## Step by step: setting the volume per atom of CuScO2 (R-3m) with the biaxial strain in the (0001) plane

For CuScO2 (R-3m), we want to find the biaxial strain in the (0001) plane at which the volume per atom comes to 13.828 Å³, within 0.040 Å³. We answer this with calculations using TPSS in VASP. We cannot choose any setting we like here. The only ones we can run are 0, +1.5, +3 and +4.5 %.

As a starting point we choose 0 %, and the calculation gives 12.982 Å³. Let us use what we know from physics. The current value is too low, and stretching a crystal usually gives it more volume. That points us toward +1.5 %, and the calculation gives 13.266 Å³.

A linear estimate from the last two runs puts the target at about +4.5 %. The nearest setting we can use is +4.5 %, which gives 13.835 Å³. Because this is within the tolerance, the search is finished after three runs.